For Al2CoRu (P4/mmm), we look for the pressure that brings the lattice parameter c to 5.752 Å, within 0.004 Å. Each run uses PBEsol in Quantum ESPRESSO 7.5. Here the calculations cover 0, 3, 6 and 9 GPa and no other settings.

At 9 GPa, our first calculation gives 5.729 Å.

Right now we are too low. Here the physics helps: pressure usually shortens the lattice parameters. That points us to 3 GPa, which gives 5.776 Å.

A straight line through the last two runs hits the target at about 6.1 GPa. The nearest setting we can use is 6 GPa, and it gives 5.752 Å.

This one lands close enough to 5.752 Å, inside the tolerance, and the search ends.

Let's put every run in one table, in the order we made them.

| pressure (GPa) | c (Å) |
|---|---|
| 9 | 5.729 |
| 3 | 5.776 |
| 6 | 5.752 |